The question considered here is at which share of Ni replaced by Li the lattice parameter a of MgInNi2 (I4/mmm) reaches 4.5649 Å, to within 0.0200 Å. It is answered by calculations with PBE in VASP 6.6.1. It should be understood that results can be obtained solely at 0, 25, 50, 75 and 100 %.

Starting at 0 %, one obtains 4.3633 Å. The next run uses 25 % and gives 4.4278 Å. It was chosen because the first run, at a setting at one end of the range, had given a value that was too low, which left only settings on one side. A linear estimate from the last two results places the target near 78 %. The run is therefore made at 75 %, the closest setting available, and yields 4.5567 Å. It agrees with the target of 4.5649 Å within the tolerance, which concludes the search.